Screening crystals of 5 elements for a target formation energy

The task is to find which of 11 crystals of 5 elements has a formation energy of -2.149 eV/atom, within 0.090 eV/atom. We shall calculate the formation energy with PBEsol in VASP, taking one candidate after another. Earlier calculations provide the following values of the volume per atom for the candidates.

| candidate | structure | volume per atom (Å³) |
|---|---|---|
| Sc2Al3InCd3O12 | Cm | 11.97 |
| Zr2HfTiS6O2 | C2 | 21.26 |
| LaScTaNbO8 | P1 | 12.23 |
| Ga4Ag2As2SeS3 | C2 | 22.12 |
| Y2Sc2AlInN6 | P2/m | 12.12 |
| Ba4Cu4SbAsP2 | Imm2 | 24.34 |
| HfSi2Ge3Sn2O16 | Pmm2 | 10.08 |
| Cu4Hg2GeSnSe8 | Amm2 | 23.54 |
| Ca2Fe2S2OF2 | I4/mmm | 13.89 |
| Zn3SiGe2C3S3 | P31m | 14.57 |
| Zn4Cd8Te4Se3S5 | P1 | 26.51 |

Earlier results for crystals of 5 elements show that those with a larger volume per atom mostly have a higher formation energy. We use this to guide our choice.

First, Cu4Hg2GeSnSe8: the calculation gives -0.242 eV/atom. That is too high, so we pick a crystal with a smaller volume per atom: Y2Sc2AlInN6, whose volume per atom is 12.12 Å³. It gives -1.373 eV/atom. We are above the target, so we go to HfSi2Ge3Sn2O16, whose volume per atom is smaller at 10.08 Å³. This gives -2.172 eV/atom. That is close enough to the target of -2.149 eV/atom, so the search ends with this crystal.